### Screening crystals that contain barium for a chosen formation energy

Among 11 crystals that contain barium, one with a formation energy of -1.60 eV/atom, within 0.08 eV/atom, is sought. Candidates are calculated one at a time with MACE-MPA-0 in MACE. Earlier calculations give the volume per atom of each candidate:

| candidate | volume per atom (Å³) |
|---|---|
| BaSrHfTiO6 (P4mm) | 13.64 |
| BaZrSe3 (P6_3/mmc) | 29.55 |
| BaPb5 (P6/mmm) | 33.88 |
| Ba3Au2O6 (I4/mmm) | 17.57 |
| BaTa2PbO6 (P4/mmm) | 13.97 |
| BaTi2PbO6 (Pmm2) | 14.08 |
| Ba3ZrRu2O9 (P4/mmm) | 14.14 |
| Ba3In2Te3O3 (Imm2) | 30.27 |
| BaZrO3 (Imma) | 15.41 |
| BaSrCa2Sb2O (I4mm) | 29.54 |
| BaHfBi2O6 (R32) | 17.18 |

For crystals that contain barium, earlier results link a larger volume per atom to a higher formation energy in most cases, which guides the choice of candidate.

1. First comes BaSrCa2Sb2O, which gives -1.69 eV/atom.
2. The value is too low, so Ba3In2Te3O3 is tried next for its larger volume per atom of 30.27 Å³. It gives -1.49 eV/atom.
3. This is above the target. A candidate with a smaller volume per atom should help, and BaZrSe3 has one, at 29.55 Å³. Its result is -1.60 eV/atom.

This crystal is the one looked for, found after three runs.